Searching crystals of three elements for a target effective electron mass

Target: an effective electron mass of 5.09 mₑ, within 0.05 mₑ. The candidates are 12 crystals of three elements. Their effective electron mass is calculated one by one with mBJ in VASP. Relaxation of the structures was done first, with r2SCAN.

Earlier calculations give the band gap of each candidate. The table lists them.

<table>
<tr><th>candidate</th><th>band gap (eV)</th></tr>
<tr><td>MgCd3O4 (Pm)</td><td>2.1</td></tr>
<tr><td>TaBiO4 (P-4m2)</td><td>2.2</td></tr>
<tr><td>Cu2PbO2 (I4_1/amd)</td><td>0.8</td></tr>
<tr><td>Hg3SeS2 (R3)</td><td>0.4</td></tr>
<tr><td>Nb2Pb3O8 (C2)</td><td>3.9</td></tr>
<tr><td>Al6Sb5P (Pm)</td><td>1.2</td></tr>
<tr><td>Na3TaO8 (I-42m)</td><td>5.6</td></tr>
<tr><td>Sc2ZnS4 (spinel)</td><td>1.7</td></tr>
<tr><td>AlIn2N3 (Immm)</td><td>1.9</td></tr>
<tr><td>AlIn3O6 (Cm)</td><td>2.9</td></tr>
<tr><td>WPb3O6 (Fm-3m)</td><td>1.2</td></tr>
<tr><td>CaZnO2 (I4_1/amd)</td><td>4.3</td></tr>
</table>

Earlier results cover crystals of three elements. In them, a larger effective electron mass usually accompanies a larger band gap. That trend guides which candidate comes next. The search starts with Sc2ZnS4. The result is 0.42 mₑ. The result is below the target. So a crystal with a larger band gap comes next: Na3TaO8, at 5.6 eV. It yields 5.09 mₑ. It matches the target of 5.09 mₑ. The search stops after two runs.